A mean nearest-neighbour distance of 1.8297 Å, within 0.0300 Å, is sought among 10 crystals that contain indium. The mean nearest-neighbour distance of each candidate is obtained separately from a TPSS calculation in VASP 6.6.1. The candidates are listed below together with their known mean atomic mass.

\begin{tabular}{lrr}
\hline
candidate & structure & mean atomic mass (u) \\
\hline
InAu7O4 & C2/m & 130 \\
Al2In3BN6 & P31m & 41 \\
Al2Ga3InN6 & Pm & 38 \\
Ga3InO6 & Cm & 42 \\
YInN2 & R-3m & 58 \\
ScInSnC2 & P-4m2 & 61 \\
InWO4 & Cmmm & 60 \\
In2SbAs & P-4m2 & 107 \\
AlIn5As4P2 & Cm & 80 \\
Al2InAsN2 & P3m1 & 45 \\
\hline
\end{tabular}

Earlier results for crystals that contain indium point to a tendency for the mean nearest-neighbour distance to be larger when the mean atomic mass is higher, and the search makes use of this.

Starting with Al2InAsN2, the calculation gives 2.0709 Å. To bring the result down, a crystal with a lower mean atomic mass is needed, and Al2In3BN6, with a mean atomic mass of 41 u, gives 1.8256 Å. The value is close enough to the target of 1.8297 Å, so the search ends with this crystal.